Among 11 crystals that contain lithium, we look for one with a maximum zone-centre phonon frequency without LO shift of 682.66 cm⁻¹ within 20.00 cm⁻¹, calculating candidates one at a time with PET-OMat-S in UPET. The mean atomic mass of each candidate is already known:

<table>
<tr><th>candidate</th><th>structure</th><th>mean atomic mass (u)</th></tr>
<tr><td>Li4GaNi5</td><td>P4/m</td><td>39.09</td></tr>
<tr><td>Li6NCl3</td><td>I4/m</td><td>16.20</td></tr>
<tr><td>Li2TiWO6</td><td>R3</td><td>34.16</td></tr>
<tr><td>Li2MnCo3O8</td><td>R3m</td><td>26.69</td></tr>
<tr><td>LiAlS2</td><td>R-3m</td><td>24.51</td></tr>
<tr><td>LiCuBi</td><td>half-Heusler</td><td>93.16</td></tr>
<tr><td>NaLiIn2Te2</td><td>P-3m1</td><td>85.80</td></tr>
<tr><td>Li2ScTaRh4</td><td>R-3m</td><td>81.43</td></tr>
<tr><td>Li3BiO4</td><td>I-42m</td><td>36.72</td></tr>
<tr><td>LiMgSb</td><td>P6_3mc</td><td>51.00</td></tr>
<tr><td>LiZnAuSn</td><td>F-43m</td><td>97.00</td></tr>
</table>

Since earlier results for crystals that contain lithium show that a higher mean atomic mass mostly goes with a lower maximum zone-centre phonon frequency without LO shift, the choice follows this trend.

1. We start with LiAlS2, whose maximum zone-centre phonon frequency without LO shift comes out as 460.93 cm⁻¹.
2. Being too low, the result calls for a lower mean atomic mass. Li6NCl3, with 16.20 u, gives 671.07 cm⁻¹.

The search therefore ends here, with this crystal as the one sought.